**Searching among crystals with the half-Heusler structure for a crystal with a chosen maximum zone-centre phonon frequency without LO shift**

Target for this search: a maximum zone-centre phonon frequency without LO shift of 514.3 cm⁻¹, within 10.0 cm⁻¹, among 14 crystals with the half-Heusler structure. Candidates are calculated in turn with PBE in ABINIT.

From earlier calculations, mean nearest-neighbour distance is already known for each candidate:

```
candidate  mean nearest-neighbour distance (Å)
ScPtSb                                   2.766
LuNiSb                                   2.717
LiMgN                                    2.169
ZrNF                                     2.255
NbFeSb                                   2.579
TiNiGe                                   2.454
HfNiGe                                   2.542
ZrCoAs                                   2.529
TiNF                                     2.133
AlInHg                                   2.906
HfNF                                     2.239
ScPdSb                                   2.763
TaFeSb                                   2.578
NaLiS                                    2.697
```

Guiding the choice is a rule from earlier results for crystals with the half-Heusler structure: as mean nearest-neighbour distance rises, maximum zone-centre phonon frequency without LO shift mostly falls. The search begins with ZrNF, which gives 503.4 cm⁻¹. The value lies below the target. A candidate with a smaller mean nearest-neighbour distance is needed. HfNF, at 2.239 Å, gives 523.5 cm⁻¹. The search is complete after two runs, since this crystal meets the target.